This page records a search for the pressure that brings the mean nearest-neighbour distance of CaCN2 (R-3m) to 1.5200 Å (tolerance 0.0030 Å), using r2SCAN as implemented in GPAW. The available settings are limited to 0, 5, 10 and 20 GPa.

The search begins at 0 GPa, where the result is 1.5361 Å. The result up to this point is too high. Given that pressure usually brings the atoms closer together, the setting 10 GPa is taken next, and it gives 1.5050 Å. According to a straight line through the last two values, the target should be met at roughly 5.2 GPa. The run at 5 GPa, the nearest setting available, gives 1.5188 Å. This result is close enough to the target, within the stated tolerance, and the search ends at this point.